Calculations with PBEsol in the unnamed code are used to determine the strain along [010] under uniaxial stress at which the volume per atom of TiTaNb2C4 (P2/m) equals 10.80 Å³, within 0.01 Å³. Calculations are available only at the following settings: 0, +1.2, +2.4 and +3.6 %.

At 0 %, the first run yields 10.73 Å³.

It is known that stretching a crystal usually gives it more volume. As the value was too low, the search moved to +1.2 %, and the result was 10.80 Å³. The run at +1.2 % gives 10.80 Å³, which meets the target of 10.80 Å³. The search took two runs.